At which pressure does the mean nearest-neighbour distance of ZnSnSb2 (I-42d) come to 2.626 Å, within 0.003 Å? Calculations with r2SCAN in the unnamed code answer this. Results are available for 0, 1, 2 and 4 GPa, and nowhere in between.

Starting at 0 GPa gives a value of 2.692 Å. It is known that pressure usually brings the atoms closer together. With the current value too high, the next setting is 1 GPa, and it gives 2.674 Å. By a linear estimate from the last two runs, the target lies at about 3.7 GPa. Running at 4 GPa, the nearest available setting, gives 2.626 Å. Since this lies within the tolerance of the target, no further runs are needed.

Below is a record of each run described so far, listed in the order in which it was carried out.

```
pressure (GPa)  mean nearest-neighbour distance (Å)
0                                             2.692
1                                             2.674
4                                             2.626
```